The question is which share of Te replaced by S gives KLiTe (P4/nmm) a volume per atom of 25.133 Å³, to within 0.400 Å³, and it is answered by PBEsol calculations in Quantum ESPRESSO. Here the available settings are 0, 25, 50, 75 and 100 %, and results exist for no others.

The first run, at 25 %, gives 27.115 Å³.

The value is above the target, but one run alone does not show the direction, so we try 75 % next and obtain 23.018 Å³.

The linear estimate from the last two runs is about 49 %, so the next run is at the nearest available setting, 50 %. It gives 25.179 Å³.

With this result inside the tolerance, the search is finished.